### Setting the transverse strain of MgGeN2 (R-3m) by varying the strain along [11-20] under uniaxial stress

Calculations with PET-OMAD-S in UPET 0.3.1 are used to find a strain along [11-20] under uniaxial stress for MgGeN2 (R-3m). At that setting, the transverse strain should equal -0.14 % within 0.02 %. Runs are possible at -1, -0.5, +0.5 and +1 %, and at no other setting.

We begin at +1 %. The result is -0.18 %.

So far the result is too low. It is known that a crystal that is stretched in one direction usually shrinks across it. The search therefore moves to +0.5 %. The value there is -0.09 %.

No available setting meets the target. The results for +0.5 % and +1 % enclose -0.14 %, yet both fall outside the tolerance. Of these, +1 % comes nearest, with -0.18 %. Linear interpolation places the target at about +0.78 %.